## A search for a target minimum direct gap of AlInAsP (R3m) by adjusting the biaxial strain in the (11-20) plane

Calculations with PBE in VASP 6.6.1 are used to find the biaxial strain in the (11-20) plane at which AlInAsP (R3m) has a minimum direct gap of 0.78 eV, to within 0.02 eV. The choice is limited to -0.8, 0, +0.8 and +1.6 %, because runs were possible only at these settings.

The first run, at 0 %, gives 1.04 eV.

This is too high, and one run does not show which way to go, so a second run is made at +1.6 %. It gives 0.78 eV.

This meets the target within the tolerance, which ended the search.